# Finding the biaxial strain in the (001) plane at which AlInPt (half-Heusler) has the volume per atom we want

Take AlInPt (half-Heusler). We change its biaxial strain in the (001) plane until the volume per atom is 20.286 Å³, within 0.030 Å³. The calculations are PET-OMat-S, done in UPET. There are runs at 0, +1.2, +2.4 and +3.6 %. Those are the only settings we can use.

Start with 0 %. The value comes out at 20.120 Å³.

Right now we are too low. From physics, stretching a crystal usually gives it more volume. So the next run should use +1.2 %. That run gives 20.287 Å³.

This meets the target 20.286 Å³ within the tolerance. No more runs are needed.

Interpolating between the runs, exactly 20.286 Å³ would come at about +1.19 %.